This section describes a search among 12 crystals that contain selenium for a mean nearest-neighbour distance of 2.66 Å, allowing 0.01 Å. Candidates are calculated one at a time with PET-MAD-S 1.6 in UPET.

As a guide, the following table lists the known mean atomic mass of each candidate.

| candidate | mean atomic mass (u) |
|---|---|
| NiSnSe (P2_13) | 85.5 |
| Zn3Hg2Te4Se (Imm2) | 118.7 |
| Y4AsPSe3 (P-6m2) | 77.6 |
| CdCu2SnSe2S2 (Fmm2) | 72.5 |
| AlTlSe2 (I4/mcm) | 97.3 |
| Hg3Te2Se (I-4m2) | 156.0 |
| Ge3TeSeS (Cm) | 76.1 |
| Cd2Cu4Si2Te3Se5 (Cm) | 82.1 |
| Zn2Cd2Te3Se (R3m) | 102.2 |
| Zn2Cd2TeSe3 (Pmm2) | 90.0 |
| Pd4Bi4TeSe3 (R3) | 135.5 |
| Mg3ZnSe2S2 (Cmm2) | 45.0 |

For crystals that contain selenium, earlier results indicate that the mean nearest-neighbour distance is mostly larger where the mean atomic mass is higher. The choice of candidates follows this trend.

1. Our first calculation is for Hg3Te2Se, and the result is 2.78 Å.
2. Since the value is too high, we choose Zn3Hg2Te4Se, which has a lower mean atomic mass of 118.7 u. The calculation yields 2.66 Å.

Since the result falls within the tolerance, the search ends with this crystal.